### Searching crystals that contain molybdenum for a target mean nearest-neighbour distance

Task: find which of 13 crystals that contain molybdenum has a mean nearest-neighbour distance of 2.12 Å within 0.03 Å, calculating the mean nearest-neighbour distance with r2SCAN in the unnamed plane-wave code for one candidate at a time. Each candidate's mean atomic mass is known beforehand and given below.

<table>
<tr><th>candidate</th><th>structure</th><th>mean atomic mass (u)</th></tr>
<tr><td>TiMo3</td><td>P2/m</td><td>83.93</td></tr>
<tr><td>Ni3Mo</td><td>Pmmn</td><td>68.01</td></tr>
<tr><td>Sr2MnMoO6</td><td>Fm-3m</td><td>42.21</td></tr>
<tr><td>TiMoCN</td><td>P4mm</td><td>42.46</td></tr>
<tr><td>V2FeMo</td><td>Heusler</td><td>63.42</td></tr>
<tr><td>CoRuMo2</td><td>P4/mmm</td><td>87.98</td></tr>
<tr><td>MoTeO6</td><td>P4cc</td><td>39.94</td></tr>
<tr><td>MoC</td><td>NiAs type</td><td>53.98</td></tr>
<tr><td>MoSi3C4</td><td>P3m1</td><td>28.53</td></tr>
<tr><td>CrMoO6</td><td>Cmmm</td><td>30.49</td></tr>
<tr><td>TaMo2N3</td><td>P6_3/mmc</td><td>69.15</td></tr>
<tr><td>Ti3Mo2</td><td>R-3m</td><td>67.10</td></tr>
<tr><td>AlMoN2</td><td>P3m1</td><td>37.74</td></tr>
</table>

Among crystals that contain molybdenum, a higher mean atomic mass has mostly gone with a larger mean nearest-neighbour distance in earlier results, and the choice follows this.

The first candidate is CoRuMo2, with a mean nearest-neighbour distance of 2.64 Å. The result is too high. MoC, with the lower mean atomic mass of 53.98 u, follows and gives 2.20 Å. A straight line through the last two results puts the target at a mean atomic mass of about 47.80 u. Nearest among those left is TiMoCN (42.46 u), which gives 2.12 Å. The result meets 2.12 Å within the tolerance, and this crystal is the one looked for.